The task is to find the biaxial strain in the (001) plane that gives NaF (rock salt) a volume per atom of 12.50 Å³ within 0.02 Å³. Each run is a WC calculation in GPAW. Only -0.5, 0, +0.5 and +1 % are available as settings for the runs.

I started at +0.5 %, which gives 12.64 Å³. So far the value is too high. The next setting follows from the fact that stretching a crystal usually gives it more volume, which points to 0 %. Its result is 12.54 Å³. The last step helped but did not go far enough. At -0.5 %, further in the same direction, the result is 12.44 Å³. There is no setting between -0.5 % and 0 %, and the target of 12.50 Å³ sits between their results without either being within the tolerance. The closest is 0 %, giving 12.54 Å³. A linear estimate for the target is about -0.20 %.

All runs mentioned so far are collected below in the order they were run.

| strain (%) | volume per atom (Å³) |
|---|---|
| 0.5 | 12.64 |
| 0 | 12.54 |
| -0.5 | 12.44 |